**Biaxial strain in the (100) plane as a means of fixing the mean nearest-neighbour distance of Ge (P4_32_12)**

Target: a mean nearest-neighbour distance of 2.492 Å ± 0.001 Å for Ge (P4_32_12). Parameter varied: biaxial strain in the (100) plane. Method: r2SCAN, VASP 6.6.1. Calculations can be carried out at the following settings only: -1.5, 0, +1.5 and +3 %.

An initial run at 0 % returns 2.482 Å.

At this stage the result is too low, and stretching a crystal usually moves its atoms apart. Setting +3 % is therefore run next. It gives 2.492 Å.

This is within the tolerance, and the search ends.